Finding a wanted minimum direct gap among crystals that contain silicon

Among 9 crystals that contain silicon, one is sought whose minimum direct gap equals 6.6 eV within 0.2 eV. Each candidate is calculated in turn with LAK in VASP 6.6.1. The crystal structures were relaxed beforehand with a different method, PBE. The following table gives the known mean atomic mass of every candidate.

<table>
<tr><th>candidate</th><th>structure</th><th>mean atomic mass (u)</th></tr>
<tr><td>SiO2</td><td>Pbcn</td><td>20.0</td></tr>
<tr><td>MgSiO3</td><td>C2/c</td><td>20.1</td></tr>
<tr><td>Si3Pb2C5</td><td>C2</td><td>55.9</td></tr>
<tr><td>LiSi2N3</td><td>Cmc2_1</td><td>17.5</td></tr>
<tr><td>ZrSi2N4</td><td>I-42d</td><td>29.1</td></tr>
<tr><td>Hf2SiN4</td><td>I-42d</td><td>63.0</td></tr>
<tr><td>SiGeSn2</td><td>P3m1</td><td>84.5</td></tr>
<tr><td>Si3SnO8</td><td>C2/m</td><td>27.6</td></tr>
<tr><td>Si9Sn</td><td>I-4m2</td><td>37.1</td></tr>
</table>

Earlier results for crystals that contain silicon show that those with a higher mean atomic mass mostly have a smaller minimum direct gap. This guides the choice of candidates.

1. The calculation for Hf2SiN4, the first candidate, gives 2.4 eV.
2. The result lies below the target, so the search turns to MgSiO3, whose mean atomic mass of 20.1 u is lower. Its calculated value is 5.5 eV.
3. The value falls short of the target. The next choice is LiSi2N3, which has a lower mean atomic mass of 17.5 u, and the calculation gives 6.6 eV.

After three runs, LiSi2N3 is found to meet the target, with a calculated value of 6.6 eV.